Finding the biaxial strain in the (001) plane that gives Ti7IrSi8 (Pm) a target mean nearest-neighbour distance

At which biaxial strain in the (001) plane does the mean nearest-neighbour distance of Ti7IrSi8 (Pm) reach 2.4592 Å, within 0.0020 Å? We answer this with a series of PBEsol calculations in VASP 6.6.1. Runs were possible at -1, -0.5, 0, +0.5 and +1 % and at no other settings, which limits the question to these points.

At 0 %, the initial run gives 2.4680 Å. The value so far was too high. Because stretching a crystal usually moves its atoms apart, the next run used −1 %, which gave 2.4527 Å. The straight line through the two latest points crosses the target at about −0.58 %, and the nearest available setting, −0.5 %, yields 2.4603 Å. This meets the target of 2.4592 Å within the tolerance, and the search stops.